Finding the share of Hf replaced by Nb that gives ZrHfCN (P3m1) a chosen lattice parameter a

The question here is at which share of Hf replaced by Nb the lattice parameter a of ZrHfCN (P3m1) reaches 3.145 Å, to within 0.004 Å. We answer it with PBE calculations in the unnamed plane-wave code. The runs are restricted to 0, 33.3, 66.7 and 100 %. No other settings can be used.

A first calculation at 66.7 % yields 3.172 Å. This is above the target. With only one point, the direction is not yet clear, so we try 33.3 % next, which gives 3.197 Å.

That moved away from the target, so we turn round and try 100 %, on the other side, which gives 3.146 Å. This meets the target of 3.145 Å within the tolerance, so no further runs are needed.